**Ga5InAs3P3 (Cm): setting the volume per atom by biaxial strain in the (001) plane**

Target: a volume per atom of 21.971 Å³ for Ga5InAs3P3 (Cm), within 0.030 Å³. The setting varied is biaxial strain in the (001) plane, and each run uses PBEsol in VASP. Only the following settings can be calculated: -2.25, -1.5, -0.75 and 0 %.

A first run at −2.25 % yields 21.563 Å³. Current value: too low. As stretching a crystal usually gives it more volume, the search turns to −1.5 %, which returns 21.773 Å³. Drawing a straight line through the last two results gives about −0.79 %, so the next run is at −0.75 %, the nearest setting. It gives 21.984 Å³. That meets the target of 21.971 Å³ within the tolerance, and the search stops after three runs.